Our question concerns Ru (hcp): what pressure brings its maximum zone-centre phonon frequency without LO shift to 245 cm⁻¹, give or take 1 cm⁻¹? To find out, we run PET-MAD-S 1.6 calculations in UPET 0.3.1. The set of possible settings is fixed: runs can be made at 0, 2, 4, 6 and 8 GPa, but not at any other value.

We begin with a run at 0 GPa, which gives 228 cm⁻¹.

Run one took an extreme setting and fell short. Settings on one side are all that is left. Trying 2 GPa gives 234 cm⁻¹.

A linear estimate from the last two runs puts the target at roughly 5.7 GPa. The nearest setting available is 6 GPa, which gives 245 cm⁻¹.

Since the value now falls within the tolerance, no further runs are needed, and the search finishes after three runs.

The table below lists every run described above, in the order in which it was carried out.

| pressure (GPa) | max. phonon at Γ, no LO shift (cm⁻¹) |
|---|---|
| 0 | 228 |
| 2 | 234 |
| 6 | 245 |